A search over crystals of space group R-3m for a target maximum zone-centre phonon frequency without LO shift

Take 14 crystals of space group R-3m. We look for a maximum zone-centre phonon frequency without LO shift of 725 cm⁻¹, with a tolerance of 20 cm⁻¹. We calculate one crystal after another with PBEsol in the unnamed code. First, the known values. Earlier calculations give each candidate's mean nearest-neighbour distance, as listed here.

```
candidate  mean nearest-neighbour distance (Å)
Zn3Ga2                                    2.62
Ti2SiC                                    2.25
AuPt                                      2.81
TiV2C2                                    2.02
ZrHfC2                                    2.31
Sc2InBN4                                  2.13
HfNbB2                                    2.32
Sc3S2                                     2.55
KCd4P3                                    2.67
Ti3AlN4                                   2.06
NiW                                       2.65
RuMo                                      2.73
Mg3In2                                    3.01
Y4InN5                                    2.40
```

We can lean on earlier results for crystals of space group R-3m. In those, the maximum zone-centre phonon frequency without LO shift is mostly lower where the mean nearest-neighbour distance is larger. So we pick candidates with that in mind.

1. We start with Y4InN5. The result is 562 cm⁻¹.
2. That is too low. So we want a crystal whose mean nearest-neighbour distance is smaller. We take Ti2SiC, with a mean nearest-neighbour distance of 2.25 Å. It gives 652 cm⁻¹.
3. A linear estimate from the last two points says the mean nearest-neighbour distance should be about 2.13 Å. The closest remaining candidate is Sc2InBN4, with 2.13 Å. Its result is 719 cm⁻¹.

This meets 725 cm⁻¹ within the tolerance. So the search has found its crystal.